# Finding a target elastic constant C44 among crystals that contain lead

Which of 10 crystals that contain lead has an elastic constant C44 of 65.80 GPa, within 2.00 GPa? The elastic constant C44 is calculated for one candidate at a time, with MACE-MPA-0 in MACE. The formation energy of every candidate is known from earlier calculations. Here they are.

```
candidate           formation energy (eV/atom)
YPbPSe (P4/mmm)                          -0.96
MnCoCuPb (F-43m)                          0.31
Li6NiPb2 (P-62m)                         -0.11
TiRuPb2O6 (P4/mmm)                       -1.76
Sc3PbB (Pm-3m)                           -0.48
Y2InPb5 (I4/mmm)                         -0.31
AgAuPb2 (Heusler)                         0.04
Zr3Sn2Pb5O15 (R3m)                       -2.17
Ga4SiPb (R3m)                             0.13
TiTaPb2O6 (P4/mmm)                       -2.36
```

We can use a trend here. Earlier results for crystals that contain lead show that the elastic constant C44 is mostly lower where the formation energy is higher. This points to the next candidate. The search begins with Ga4SiPb. It gives 13.74 GPa. Too low. We move to a lower formation energy and pick Zr3Sn2Pb5O15 (-2.17 eV/atom). The result is 19.85 GPa. That is too low. So a crystal with a lower formation energy comes next: TiTaPb2O6, whose formation energy is -2.36 eV/atom. It gives 65.07 GPa. That is close enough to 65.80 GPa. The search ends after three runs.